### Exercise: finding a target band gap among crystals of space group I4mm

In this exercise, the band gap of 10 crystals of space group I4mm is calculated one candidate at a time, using PBEsol+U in SIESTA, until one comes within 0.1 eV of 1.2 eV. The table below lists the mean nearest-neighbour distance of every candidate, taken from earlier calculations.

| candidate | mean nearest-neighbour distance (Å) |
|---|---|
| CsKMnF4 | 2.309 |
| RbKMnF4 | 2.266 |
| KNaMnF4 | 2.164 |
| TaVO5 | 1.805 |
| TaNbO5 | 1.905 |
| TiWO5 | 1.848 |
| ZrWO5 | 1.868 |
| WSnO5 | 1.859 |
| KMnTlF4 | 2.251 |
| TaSbO5 | 1.901 |

Among crystals of space group I4mm, a larger mean nearest-neighbour distance has mostly gone with a larger band gap in earlier results. This helps us decide which candidate to try.

The search begins with TaVO5, for which the result is 0.2 eV. Since the value is too low, we try KNaMnF4, whose mean nearest-neighbour distance is larger at 2.164 Å. The result is 2.2 eV. Too high. A smaller mean nearest-neighbour distance should help, so TaNbO5 is next, with a mean nearest-neighbour distance of 1.905 Å. It gives 1.1 eV. That is within the tolerance, so the search ends here after three runs.